The aim is a crystal with a density of 7.1 g/cm³, within 0.2 g/cm³, chosen from 11 crystals that contain ruthenium. Candidates are calculated one by one with PET-MAD-S 1.6 in UPET 0.3.1. The following table gives the mean atomic mass of the candidates, which is known beforehand.

```
candidate	mean atomic mass (u)
TaRu11 (R32)	108
TiTaRu2 (Heusler)	108
TaRu2 (cubic Laves)	128
Ti2Al2RhIrRu2 (I4mm)	81
ZnPdRuPb (P4mm)	120
TiAl5Ru6 (Cmmm)	66
NbAlRu2 (P4/mmm)	81
Ti2NbRu4W (Pmmm)	97
ScAl2Ru3 (P-3m1)	67
TiRuCN (Cm)	44
Ta3NbRu4 (I4/mmm)	130
```

For crystals that contain ruthenium, I know from earlier results that the density mostly rises with the mean atomic mass. Where I need a higher density, I pick a candidate whose mean atomic mass is higher.

My first choice is ZnPdRuPb, with a result of 12.2 g/cm³. Too high, then. I move to TiAl5Ru6, whose mean atomic mass is lower at 66 u, and get 8.1 g/cm³. A straight line through the last two results puts the target at a mean atomic mass of about 53 u. Of the crystals left, TiRuCN comes nearest, at 44 u, and it gives 7.2 g/cm³. This is close enough to the target of 7.1 g/cm³, so I stop here with this crystal after three runs.